# Search over share of Zr replaced by Ti for a target band gap in Zr3HfO8 (I-42m)

The target is a band gap of 3.852 eV ± 0.080 eV for Zr3HfO8 (I-42m). The share of Zr replaced by Ti is varied, and each setting is evaluated with r2SCAN in VASP 6.6.1. Calculations are available only at 0, 33.3, 66.7 and 100 %.

The first run, at 100 %, gave 2.934 eV.

A value that was too low was obtained with the first run, which used an extreme setting. Settings on one side only are left to be tried. 33.3 % was run next and yielded 3.819 eV.

With this result inside the tolerance, the search was concluded after two runs.